Search among crystals with the half-Heusler structure for a given maximum zone-centre phonon frequency without LO shift

Out of 10 crystals with the half-Heusler structure, I want one whose maximum zone-centre phonon frequency without LO shift comes to 139.70 cm⁻¹ within 5.00 cm⁻¹. The calculations use LDA in GPAW 26.7.0, and I do them for one candidate at a time. For each candidate, the volume per atom is known from earlier calculations:

```
candidate  volume per atom (Å³)
LiZnN                     9.181
LaPtBi                   26.341
ScRhSe                   17.668
HfPdPb                   20.877
HfNiSi                   15.270
CaClF                    18.264
ScRhS                    16.348
TaFeSb                   16.535
ZrCoP                    14.588
HfPdSn                   20.090
```

Earlier results for crystals with the half-Heusler structure show that those with a larger volume per atom mostly have a lower maximum zone-centre phonon frequency without LO shift. This relation guides the choice among the candidates.

1. I began with HfPdSn. Its maximum zone-centre phonon frequency without LO shift comes out as 198.20 cm⁻¹.
2. The value lies above the target, which points to a larger volume per atom. The next candidate is HfPdPb, with 20.877 Å³, and it yields 184.93 cm⁻¹.
3. That is too high, so the next candidate should have a larger volume per atom. I chose LaPtBi, whose volume per atom is 26.341 Å³. It gives 138.07 cm⁻¹.

The result meets the target value 139.70 cm⁻¹, so this is the crystal I was looking for.